From a set of 10 crystals that contain niobium, a crystal with a density of 3.3 g/cm³, within 0.4 g/cm³, is to be found. For this, PBEsol calculations in VASP are carried out on one candidate after another.

For all candidates, the mean atomic mass is available beforehand, as listed below.

| candidate | structure | mean atomic mass (u) |
|---|---|---|
| TiNbCl6 | Fm-3m | 44.2 |
| TaNb2P3 | Cm | 76.6 |
| NbSbS4 | I-4 | 57.2 |
| Ba2HfNbO6 | Fm-3m | 64.2 |
| Ti2NbVSe8 | Pmmm | 72.6 |
| YNb | R-3m | 90.9 |
| NbW | R-3m | 138.4 |
| LiNbS2 | P-6m2 | 41.0 |
| Ca2NbSnO6 | P4/mmm | 38.8 |
| Ta4Nb2C3 | Cm | 105.1 |

Among crystals that contain niobium, earlier results indicate that a higher mean atomic mass mostly goes with a higher density. The search uses this as a guide.

The first calculation concerns YNb. Its density comes out at 6.8 g/cm³.

Since the value exceeds the target, the next candidate should have a lower mean atomic mass. The calculation for NbSbS4, whose mean atomic mass is 57.2 u, gives 3.4 g/cm³.

With this result inside the tolerance, the search identifies this crystal as the one sought.